# Search for a target minimum direct gap among crystals that contain phosphorus

This section searches 11 crystals that contain phosphorus for one whose minimum direct gap is 2.98 eV, within 0.10 eV. Each candidate is calculated separately with PBE in VASP 6.6.1. Before these calculations, the structures had been relaxed with PBEsol. The following table gives the known mean atomic mass of every candidate.

```
candidate,mean atomic mass (u)
Na4TiP2O9 (Cmme),22
AlGa6As4P3 (R3m),60
Ca4SbPO (I4mm),47
Al2GaP3 (P3m1),36
Al3GaIn2P6 (P-4m2),47
Ag2P2Te3S3 (Cm),76
AlGa3P4 (R3m),45
B6PN5 (P31m),14
BaSrP4O12 (P2/m),30
Al3In2P5 (Imm2),47
PtP2 (Pa-3),86
```

In selecting candidates, use was made of the observation that crystals that contain phosphorus with a higher mean atomic mass mostly have a smaller minimum direct gap, according to earlier results.

The first calculation, for B6PN5, yields a minimum direct gap of 3.58 eV.

To lower the result, a candidate with a higher mean atomic mass is selected: Na4TiP2O9 (22 u), giving 2.93 eV.

Its value lies within the tolerance, and it is thus the crystal sought.